Bi4Te3S3 (R3m): adjusting the biaxial strain in the (0001) plane to match a given density

Let us find the biaxial strain in the (0001) plane at which Bi4Te3S3 (R3m) reaches a density of 7.343 g/cm³, to within 0.005 g/cm³. We try settings one at a time, calculating each with CP2K at the PBE+D3(BJ) level. For this exercise, a calculation can be done at -0.5, 0, +0.5 and +1 %, but not in between or beyond these values.

Run one is at 0 % and yields 7.377 g/cm³. So far the result is too high. Here it helps that stretching a crystal usually lowers its density. Following that, we move to +0.5 %, which gives 7.345 g/cm³. That is within the tolerance of the target, so no further runs are needed.